## Locating the biaxial strain in the (0001) plane at which CoCu6Pt (P-6m2) reaches a set density

The question for CoCu6Pt (P-6m2) is which biaxial strain in the (0001) plane gives a density of 10.47 g/cm³ within 0.02 g/cm³. Runs with MACE-MPA-0 in MACE settle it. Runs are possible only at -1.5, -0.75, 0, +0.75 and +1.5 %, so the answer is limited to these settings.

The search begins at 0 %, which gives 10.58 g/cm³.

Setting +1.5 % is tried next and gives 10.38 g/cm³. The choice follows from the last result being too high, since stretching a crystal usually lowers its density.

A straight line through the last two runs reaches the target at about +0.82 %. The nearest available setting is +0.75 %, which gives 10.48 g/cm³.

With this, the target is met and the search is complete.